**Selecting a crystal with a target ionisation energy from films with (001) faces**

The question addressed here is which of 14 films with (001) faces has an ionisation energy of 5.992 eV, within 0.090 eV. The ionisation energy is calculated with PBEsol in the unnamed plane-wave code for one candidate at a time.

As a starting point, the table below collects the band gap of each candidate, as obtained in earlier calculations.

```json
[
  {"candidate": "MgO(001)", "crystal structure": "rock salt", "film": "12.6 Å", "band gap (eV)": 3.71},
  {"candidate": "NbGaO4(001)", "crystal structure": "P2/c", "film": "7.4 Å", "band gap (eV)": 2.61},
  {"candidate": "LaRhO3(001)", "crystal structure": "Pnma", "film": "5.4 Å", "band gap (eV)": 0.15},
  {"candidate": "SrGeF6(001)", "crystal structure": "Fm-3m", "film": "12.6 Å", "band gap (eV)": 5.84},
  {"candidate": "CaC2(001)", "crystal structure": "I4/mmm", "film": "12.7 Å", "band gap (eV)": 1.42},
  {"candidate": "TaInSe2S2(001)", "crystal structure": "P2_1/c", "film": "12.7 Å", "band gap (eV)": 0.25},
  {"candidate": "GeN2(001)", "crystal structure": "Pa-3", "film": "7.0 Å", "band gap (eV)": 0.89},
  {"candidate": "ZrO2(001)", "crystal structure": "Pnma", "film": "14.5 Å", "band gap (eV)": 3.83},
  {"candidate": "ZrTiO4(001)", "crystal structure": "P2/c", "film": "5.1 Å", "band gap (eV)": 2.67},
  {"candidate": "Th2CeO6(001)", "crystal structure": "Immm", "film": "11.7 Å", "band gap (eV)": 1.79},
  {"candidate": "LuGaO3(001)", "crystal structure": "C2/m", "film": "11.9 Å", "band gap (eV)": 1.65},
  {"candidate": "YGaO3(001)", "crystal structure": "C2/m", "film": "18.1 Å", "band gap (eV)": 1.67},
  {"candidate": "Sr5TeSe4(001)", "crystal structure": "I4/m", "film": "12.6 Å", "band gap (eV)": 2.01},
  {"candidate": "SrCoGe2O6(001)", "crystal structure": "C2/c", "film": "7.9 Å", "band gap (eV)": 0.37}
]
```

Among films with (001) faces, a larger band gap has mostly gone together with a higher ionisation energy in earlier results, which provides a guide for the search.

1. The first crystal calculated is TaInSe2S2(001), which gives 5.818 eV.
2. With the value too low, the next choice is SrCoGe2O6(001), which has a larger band gap of 0.37 eV and gives 4.401 eV.
3. This result for SrCoGe2O6(001) departs from the expected trend and moves away from the target, a sign that other factors besides the band gap play a part. The search is therefore continued. With the value too low, the next choice is ZrTiO4(001), which has a larger band gap of 2.67 eV and gives 5.982 eV.

It follows that this is the crystal being looked for, found after three runs.